**Search over the strain along [110] under uniaxial stress for a target minimum direct gap of CdSiP2 (I-42d)**

This search looked for the strain along [110] under uniaxial stress that gave CdSiP2 (I-42d) a minimum direct gap of 1.926 eV, within 0.004 eV. The minimum direct gap was calculated with evGW0@PBEsol, using VASP. The crystal structures used here had been relaxed beforehand with HSE06. For this question, the available settings were -2.4, -1.6, -0.8 and 0 %, and each run used one of these values.

At 0 %, the first calculation gave 1.894 eV. The value from the first run was too low, and that run had been made at one end of the range of settings. This left only settings on one side, and of these -0.8 % was run next, giving 1.929 eV. As this was close enough to 1.926 eV, the search was finished. Interpolating between the runs, exactly 1.926 eV would have been reached at about -0.731 %.